**Finding the biaxial strain in the (010) plane that gives TaVSb2O10 (Amm2) the minimum direct gap we want**

Our goal here is a minimum direct gap of 1.01 eV for TaVSb2O10 (Amm2), within 0.02 eV. We vary the biaxial strain in the (010) plane and calculate each setting with PBEsol in SIESTA. The settings we can actually compute are 0, +0.75, +1.5 and +2.25 %, and that is the full list.

We begin with 0 %, which gives 1.21 eV. Starting at an end of the range, we get a value that is too high. That leaves one direction to search in. +0.75 % comes next and gives 1.13 eV. We move in the right direction, just not far enough. Next comes +2.25 %, and it gives 0.96 eV. The linear estimate from the last two runs puts the target at about +1.81 %. So we go to +1.5 %, the nearest setting we have, which gives 1.05 eV. Here the search runs out of settings. 1.01 eV sits between what +1.5 % and +2.25 % give, and those two are neighbours, but each falls outside the tolerance. The best we have is +1.5 % at 1.05 eV. A straight line between their results crosses 1.01 eV near +1.83 %.